The question addressed was at what strain along [100] under uniaxial stress the transverse strain of SrPt2As2 (P4/nmm) would be 0.6 %, with a tolerance of 0.1 %. It was answered by a series of PBE calculations in VASP. The calculations were restricted to -1.5, -0.75, +0.75 and +1.5 %, and no other settings were available.

A first calculation was carried out at +0.75 % and gave −0.3 %.

The current value was too low, and because a crystal that is stretched in one direction usually shrinks across it, the search turned to the side this implied. At −0.75 % the result was 0.3 %.

A straight line through the last two results reached the target at about −1.50 %. The nearest available setting was −1.5 %, which gave 0.6 %.

This met the target of 0.6 % within the tolerance, and no further runs were made.